### Determination of the pressure at which ReMoO5 (Cc) attains a specified density

At which pressure does the density of ReMoO5 (Cc) come to 7.49 g/cm³, to within 0.02 g/cm³? This is answered here by PBE calculations using GPAW. Runs are limited to the following settings: 0, 2, 4 and 8 GPa.

Starting at 0 GPa, the calculation yields 7.30 g/cm³. Because pressure raises the density, a value that is too low indicates on which side the search should continue. Accordingly, 4 GPa is tried next, and 7.50 g/cm³ is obtained.

Agreement with the target within the tolerance is reached, and the search is closed, two runs having been made. The exact target, 7.49 g/cm³, corresponds to about 3.80 GPa when the runs are interpolated.